The aim is to find, among 11 films that contain nitrogen, one with an ionisation energy of 5.64 eV within 0.10 eV. Candidates are calculated one by one using HSE06 in VASP 6.6.1. All structures were first relaxed with PBE and then used unchanged in the calculations. The candidates and their band gap, as found in earlier calculations, are as follows.

```
candidate           crystal structure                     film  band gap (eV)
BN(10-10)                    wurtzite                    4.4 Å          5.517
Sc2BiN3(010)                     Immm                    4.8 Å          2.735
Ca2HN(11-20)                    P-3m1                    3.5 Å          0.769
ZnGeN2(11-20)                     R3m                    4.8 Å          1.509
In2PN(11-20)                     P3m1                    5.8 Å          1.279
Si2N2O(010)                    Cmc2_1                    8.3 Å          4.325
Sc4Al3Ga2N9(10-10)                  –   8 Å, Ga at the surface          0.909
YScN2(100)                          –    8 Å, Y at the surface          0.777
YSc2GaN4(110)                       –  10 Å, Ga at the surface          0.933
MgGeN2(11-20)                    P3m1                    9.7 Å          1.905
AlGa2As2N(010)                   Imm2                    3.8 Å          1.524
```

The search draws on a trend seen in earlier results for films that contain nitrogen, where a larger band gap mostly comes with a higher ionisation energy. For the first candidate, ZnGeN2(11-20), the result is 6.41 eV. Since the value is too high, Ca2HN(11-20) is tried next because of its smaller band gap of 0.769 eV. Its result is 1.92 eV. From the last two results, a linear estimate places the target at about 1.382 eV in band gap. Among those left, In2PN(11-20) is nearest, with 1.279 eV, and returns 5.69 eV. This crystal meets the target of 5.64 eV, which concludes the search after three runs.